It is to be determined at which share of V replaced by Hf a formation energy of 0.123 eV/atom ± 0.020 eV/atom is obtained for TiV3Mo8 (P-4m2). r2SCAN calculations are run in GPAW for this. Runs can be performed at the following settings only: 0, 33.3, 66.7 and 100 %.

The first run is made at 66.7 %, and 0.001 eV/atom is obtained. This lies below the target. To see which way to go, a second run is made at 100 %, which gives −0.128 eV/atom. The linear estimate from the last two runs is about 35 %. At 33.3 %, the closest setting available, 0.133 eV/atom is obtained. The result lies close enough to the target, and no further runs are needed. In total, three runs were made.